Which strain along [010] under uniaxial stress gives ZnBe3O4 (Amm2) a maximum zone-centre phonon frequency without LO shift of 870.9 cm⁻¹, within 0.7 cm⁻¹? We address this with PBE calculations in VASP. Calculations are available only at 0, +0.75, +1.5 and +2.25 %.

We begin with 0 %, which gives 885.4 cm⁻¹. At the edge of the available range, the first setting gives a value above the target. The search is thus restricted to one side. Setting +0.75 % is tried next and yields 881.1 cm⁻¹.

A straight line through the last two runs reaches the target near +2.53 %. The nearest available setting is +2.25 %. It gives 871.4 cm⁻¹. This agrees with the target within the tolerance, and the search ends.